To find which of 15 crystals that contain antimony has a volume per atom of 28.80 Å³ within 1.00 Å³, I calculated the candidates one by one using VASP 6.6.1 at the LAK level. The candidates and their known mean atomic masses are as follows.

| candidate | structure | mean atomic mass (u) |
|---|---|---|
| In5Sb3P2 | I-4m2 | 100.13 |
| TiNiSb | half-Heusler | 76.11 |
| Pd2BiSb | P-6m2 | 135.90 |
| GaAlSb2 | R3m | 85.06 |
| TaNb2Sb | Ama2 | 122.13 |
| SrSb2O6 | P-31m | 47.46 |
| ScSbO4 | Cmmm | 38.45 |
| GeSb2Se4 | I-4m2 | 90.29 |
| Cs6BiSb | P4/mmm | 141.03 |
| InBSbP | P3m1 | 69.59 |
| BaSb2O6 | P-31m | 52.98 |
| SbSe | rock salt | 100.37 |
| Ba2AgSbO6 | I4/m | 60.03 |
| WSb2 | Pa-3 | 142.45 |
| Cs12Bi3Sb | Pm-3m | 146.48 |

For crystals that contain antimony, earlier results indicate that the volume per atom is mostly larger where the mean atomic mass is higher. I chose the candidates accordingly.

A first calculation for Ba2AgSbO6 gave 15.06 Å³. With the result too low, a higher mean atomic mass was called for, and SbSe (100.37 u) came next, giving 28.32 Å³. This crystal is the one that was sought, and the search ended after two runs.